The question addressed is at which share of Pd replaced by Sn the volume per atom of Li2CdPd (Heusler) comes to 17.919 Å³, within 0.200 Å³. It is answered with MACE-MPA-0 calculations in MACE. Calculations can be carried out at 0, 25, 50, 75 and 100 % and at no other settings.

The initial calculation is performed at 0 % and yields 15.433 Å³. The first run was made at one end of the available settings, and its value was too low. Only settings on one side remain, so 50 % was run next. It gave 17.273 Å³. The last two runs, joined by a straight line, point to about 68 %. The nearest setting that can be used is 75 %, where 18.040 Å³ is found. This is within the tolerance, and the search ends after three runs.

A complete list of the runs, in the order in which they were carried out, is given below.

```
share replaced (%)	volume per atom (Å³)
0	15.433
50	17.273
75	18.040
```